We look for the biaxial strain in the (0001) plane at which Si2Ge3 (R-3m) has a volume per atom of 21.51 Å³, within 0.08 Å³, and run PBEsol calculations in VASP 6.6.1 to find it. We can run the calculations only at -2.4, -1.2, 0, +1.2 and +2.4 %.

At −1.2 %, the first calculation yields 21.16 Å³. So far the result is too low. We know that stretching a crystal usually gives it more volume, so the next run uses +1.2 % and gives 21.98 Å³. A straight line through the last two points meets the target at roughly −0.2 %. At 0 %, the nearest setting, we get 21.56 Å³. That is close enough to the target of 21.51 Å³, and the search ends.